### Searching among crystals that contain yttrium for a given effective electron mass

Among 13 crystals that contain yttrium, we look for one whose effective electron mass comes to 0.40 mₑ, allowing 0.01 mₑ. The effective electron mass is obtained with LDA in CP2K, candidate by candidate.

Earlier calculations give the minimum direct gap of each candidate, as listed in the following table.

| candidate | minimum direct gap (eV) |
|---|---|
| YScGaN3 (Cm) | 1.81 |
| Y3AlInN5 (R3m) | 1.32 |
| YScInN3 (I4mm) | 0.49 |
| LaYSe3 (P3m1) | 1.46 |
| YScAl2N4 (R-3m) | 1.42 |
| Y2Ge2O5 (P-3m1) | 0.77 |
| Y2Sc4InN7 (Cm) | 0.91 |
| Y3InSe3S3 (R3m) | 1.67 |
| Y2SnPbO6 (R-3) | 3.17 |
| YSc2InN4 (I-4m2) | 0.60 |
| YSc2InN4 (R-3m) | 1.46 |
| Y2MgP2Br2 (R3m) | 1.08 |
| YSc2In2N5 (R3m) | 1.63 |

Among crystals that contain yttrium, a larger minimum direct gap has mostly gone together with a larger effective electron mass in earlier results, and the search makes use of this.

1. The search starts with YScInN3. Its effective electron mass is 0.26 mₑ.
2. With the last value too low, Y2Ge2O5 is taken next, as its minimum direct gap (0.77 eV) is larger. The calculation yields 0.40 mₑ.

The crystal sought is therefore this one, found within the tolerance of the target after two runs.